For ZrHfSiGeO8 (I-4), the volume per atom is to be brought to 9.935 Å³, within 0.006 Å³, by varying the strain along [001] under uniaxial stress. Calculations with PBEsol in ABINIT supply the values. No setting other than -2.4, -1.6, -0.8 and 0 % is available for a run.

The first run, at 0 %, gives 9.980 Å³. The value so far is too high. Since stretching a crystal usually gives it more volume, the next setting is −0.8 %. It gives 9.935 Å³. With the target at 9.935 Å³, the result falls within the tolerance. The search therefore stops.